Using VASP 6.6.1 with LAK, we calculate the effective electron mass of 9 crystals that contain tellurium one by one until one comes to 1.355 mₑ, within 0.030 mₑ. Known values of the band gap, from earlier calculations, are as follows:

| candidate | structure | band gap (eV) |
|---|---|---|
| Mg2TeSe | R3m | 2.56 |
| Mg2Cd2TeSe3 | Cm | 1.64 |
| TeO2 | P4_12_12 | 3.55 |
| WPb2TeO8 | I-4 | 3.25 |
| Mg4Te3S | Cm | 2.55 |
| Bi4TeSO4 | Cmmm | 0.70 |
| BaMgTe4 | P2_1/c | 1.53 |
| Mg2TeS | Cm | 2.65 |
| Li2GeTeO6 | R3 | 2.79 |

For crystals that contain tellurium, earlier results link a larger band gap to a larger effective electron mass in most cases. Candidates are picked with this in mind.

The first candidate is Bi4TeSO4, and its effective electron mass comes out as 0.187 mₑ. This is too low, so the next candidate has a larger band gap: WPb2TeO8, with 3.25 eV. It gives 1.336 mₑ. This is within the tolerance, so this crystal is the one sought.